This search examines 11 crystals that contain titanium for an electronic permittivity of 3.375, with a tolerance of 0.200. Each candidate is calculated individually with PBE, using VASP 6.6.1. Earlier calculations provide the minimum direct gap for every candidate, as given in the following table.

\begin{tabular}{lr}
\hline
candidate & minimum direct gap (eV) \\
\hline
ZrHf2TiO8 (P2) & 3.0 \\
HfTiSn2O6 (Pmm2) & 1.6 \\
ZrHf2TiO8 (C222) & 3.0 \\
Rb2TiF6 (P-3m1) & 4.9 \\
SrTi2PbO6 (Fm-3m) & 1.9 \\
CaTiO3 (P4mm) & 2.9 \\
ScTiTaO6 (P4\_2nm) & 2.4 \\
NaTiTlF6 (F-43m) & 3.8 \\
Mg2TiSiO6 (R3) & 3.4 \\
HfTiO4 (P-42\_1m) & 2.4 \\
Cs2TiCl6 (Fm-3m) & 2.3 \\
\hline
\end{tabular}

Earlier results for crystals that contain titanium show that those with a larger minimum direct gap mostly have a lower electronic permittivity. This guides the choice of candidates.

The first calculation, for HfTiO4, gives 6.085. As the result exceeds the target, the next candidate should have a larger minimum direct gap. NaTiTlF6, at 3.8 eV, is chosen and yields 2.435. A linear estimate from the two latest results gives a minimum direct gap of approximately 3.4 eV. Of the candidates not yet calculated, Mg2TiSiO6 lies nearest at 3.4 eV, and it yields 4.053. The screening stops here without a result. Taken together, the computed values and the selection rule indicate a minimum direct gap between 3.4 eV and 3.8 eV for the wanted crystal, and none of the candidates still untried lies in that range. The value closest to the target of 3.375 was 4.053, obtained for Mg2TiSiO6.